### Target bulk modulus within a group of crystals of space group P4/mmm that contain sulfur

Among 12 crystals of space group P4/mmm that contain sulfur, which one has a bulk modulus of 64 GPa, within 2 GPa? PBEsol calculations in SIESTA are run for one candidate at a time. Known mean nearest-neighbour distance, taken from earlier calculations, per candidate:

```
candidate	mean nearest-neighbour distance (Å)
Cd2SeS	2.764
BaNa4S2Cl2	2.774
Ge2SeS	2.758
TaSF2	2.099
GaInS2	2.711
Cd2TeS	2.874
Mg2TeS	2.802
Zn2SeS	2.586
Pb2SeS	3.023
Sn2SeS	2.950
Sn2TeS	3.045
MgSnS2	2.765
```

For crystals of space group P4/mmm that contain sulfur, earlier results indicate that the bulk modulus is mostly lower where the mean nearest-neighbour distance is larger. The search uses this to decide which candidate to try. Run 1 is GaInS2. Its bulk modulus comes out as 70 GPa. This is too high. The next candidate is MgSnS2, whose mean nearest-neighbour distance is larger, at 2.765 Å. It gives 64 GPa. This is the crystal searched for. The search ends.